## Finding the pressure that gives SrZrO3 (cubic perovskite) a chosen lattice parameter a

At which pressure does the lattice parameter a of SrZrO3 (cubic perovskite) reach 4.136 Å within 0.002 Å? Determined by calculations with rigid-ion Morse in LAMMPS 22 Jul 2025. Only the settings 0, 1.5, 3 and 6 GPa are available for runs.

The first run, at 0 GPa, gives 4.159 Å. As pressure usually shortens the lattice parameters, a value that is too high points to 3 GPa. That run gives 4.137 Å. The search is complete after two runs, as this result lies within tolerance.